**Progress on screening crystals of space group Cm that contain oxygen by Debye temperature**

Among 10 crystals of space group Cm that contain oxygen, we are looking for a Debye temperature of 342.81 K, within 10.00 K, calculating one candidate after another with SevenNet-0+D3(BJ) in SevenNet 0.13.0.

From previous calculations we know the mean nearest-neighbour distance for every candidate. Here they are:

```
candidate    mean nearest-neighbour distance (Å)
Ge4SN4O                                   1.8535
SrHfTaNbO8                                1.9782
Mg2ZrTi3O10                               1.9222
Sc2SiGeO7                                 1.7565
MgZrTa2O8                                 1.9559
HfTi2VO8                                  1.8824
MgZnCdO3                                  2.0195
Hf4SN4O                                   2.0388
MgCdHgO3                                  2.0788
Si4SN4O                                   1.7367
```

In earlier results for crystals of space group Cm that contain oxygen, those with a larger mean nearest-neighbour distance have tended to show a lower Debye temperature, and we use that to choose the next candidate. The first candidate is Sc2SiGeO7, and it gives 561.11 K. The result is above the target, so the next pick has a larger mean nearest-neighbour distance. That is Mg2ZrTi3O10, with 1.9222 Å, and it gives 574.36 K. The rule of thumb did not hold for Mg2ZrTi3O10, whose result is further from the target. Other factors besides the mean nearest-neighbour distance play a part, so we keep going. To bring the value down to the target, we chose a crystal with a larger mean nearest-neighbour distance, namely MgCdHgO3 at 2.0788 Å. The result is 221.45 K. Going by a linear estimate from the last two results, the target lies at a mean nearest-neighbour distance of about 2.0249 Å. The best match left is MgZnCdO3 at 2.0195 Å, giving 343.75 K. That matches the target of 342.81 K, so this crystal is our answer and the search is done.